**Finding the biaxial strain in the (001) plane that gives MgCuSb (half-Heusler) a chosen mean nearest-neighbour distance**

This section asks what biaxial strain in the (001) plane brings the mean nearest-neighbour distance of MgCuSb (half-Heusler) to 2.6635 Å. A tolerance of 0.0020 Å applies, and the calculations use PBEsol in VASP 6.6.1. No settings other than -1.5, -0.75, 0, +0.75 and +1.5 % can be run.

The search begins at 0 %, which yields 2.6701 Å. The value so far is too high. It is known that stretching a crystal usually moves its atoms apart. The next run therefore uses -1.5 %, which gives 2.6557 Å. Fitting a straight line through the last two runs suggests about -0.69 %. At -0.75 %, the nearest available setting, the value is 2.6627 Å. This lies within the tolerance of the target, and the search ends.